Target: a density of states near the Fermi level of 0.414 states/eV per atom, within 0.040 states/eV per atom, among 12 crystals that contain tantalum. Candidates are computed one by one using LDA in Quantum ESPRESSO 7.5. The geometries come from an earlier r2SCAN relaxation. Listed below is the mean atomic mass of each candidate, already known:

```
candidate          mean atomic mass (u)
Ta3NbRu4 (I4/mmm)                 130.0
Ti2TaAl2W3 (C2)                   110.3
HfTaC2 (P4/mmm)                    95.9
TaNb2N3 (Cm)                       68.1
Ta3Ge5 (P4/mmm)                   113.2
Ta3Si5 (P4/mmm)                    85.4
Ta2Nb3N5 (C2/m)                    71.1
TiTaCN (R3m)                       63.7
TaSn (P6_3/mmc)                   149.8
KBaTa2O6 (Fm-3m)                   63.4
HfTa3Si2Ge2 (Pm)                  115.3
TaCoIrRu (Pmmm)                   133.3
```

Following earlier results for crystals that contain tantalum, in which a higher mean atomic mass mostly came with a higher density of states near the Fermi level, the choice is made accordingly.

1. For TaSn, the first candidate, the result is 1.151 states/eV per atom.
2. Above the target, hence Ta3Si5 next, whose mean atomic mass of 85.4 u is lower. Result: 0.782 states/eV per atom.
3. Since the value is too high, we pick KBaTa2O6 with its lower mean atomic mass (63.4 u) and obtain 0.164 states/eV per atom.
4. A straight line through the last two results puts the target at a mean atomic mass of about 72.3 u. Closest among those left is Ta2Nb3N5 (71.1 u), which gives 0.399 states/eV per atom.

That is within tolerance. This crystal is the one looked for, and the search ends.